## Adjustment of thickness of a film with (110) faces to reach a specified minimum direct gap for AlAs (zinc blende)

A target minimum direct gap of 1.59 eV for AlAs (zinc blende), within 0.03 eV, is approached by varying the thickness of a film with (110) faces, with each run computed using PBEsol in CP2K. The geometries used here were obtained from an earlier relaxation with r2SCAN. The accessible settings were limited to 4, 8, 12.1 and 16.1 Å, and no intermediate values were considered.

The search is started at 16.1 Å, where 1.45 eV is obtained.

The value from the first run at an extreme setting was found to be too low, which left settings on one side only. 8 Å was taken next and gave 1.60 eV.

The result falls within the tolerance, and the search was terminated at this point.